# A crystal with the wanted minimum direct gap among crystals of space group Cmc2_1

This entry follows a search through 11 crystals of space group Cmc2_1 for a minimum direct gap of 1.0 eV, within 0.2 eV. Each candidate is calculated in turn with PBEsol, using the unnamed code. The formation energy of every candidate is already known from earlier calculations:

```
candidate  formation energy (eV/atom)
BaZnF4                        -3.1147
AlB2N3                        -1.1314
Mg2PN3                        -1.0368
Mg2AsN3                       -0.5725
ScTaO4                        -3.1332
Al3As2P                       -0.4798
Ag2SiSe3                      -0.2223
SrZnF4                        -3.1080
Zn2CdSeS2                     -0.7198
ZnPbF4                        -2.3115
TaZn2N3                       -0.5684
```

In earlier results for crystals of space group Cmc2_1, the ones with a higher formation energy have mostly had a smaller minimum direct gap. We use this to pick the next candidate.

1. First up is Ag2SiSe3. Its minimum direct gap comes out at 0.7 eV.
2. That is too low, so next comes a crystal with a lower formation energy: TaZn2N3, at -0.5684 eV/atom. It gives 2.3 eV.
3. A linear estimate from the last two results points to a formation energy of about -0.2872 eV/atom. The closest remaining candidate is Al3As2P, at -0.4798 eV/atom, and it gives 1.9 eV.

This search comes up empty. The results from three runs and the selection rule put the wanted formation energy between -0.4798 eV/atom and -0.2223 eV/atom, and no remaining candidate has a value in that span. For reference, the closest was Ag2SiSe3 at 0.7 eV.